Calculations with PBE in the unnamed code are used to find a biaxial strain in the (001) plane for FeNi6Os (C2/m). At that setting, the volume per atom should equal 11.601 Å³ within 0.030 Å³. Runs are possible at -3, -1.5, 0, +1.5 and +3 %, and at no other setting.

The first run, at 0 %, gives 11.409 Å³. So far the result is too low. It is known that stretching a crystal usually gives it more volume. The search therefore moves to +3 %. The value there is 11.754 Å³. A straight line through the two latest results suggests about +1.7 %. Since +1.5 % is the nearest setting, we run there. It gives 11.585 Å³. This is within the tolerance. No further run is needed.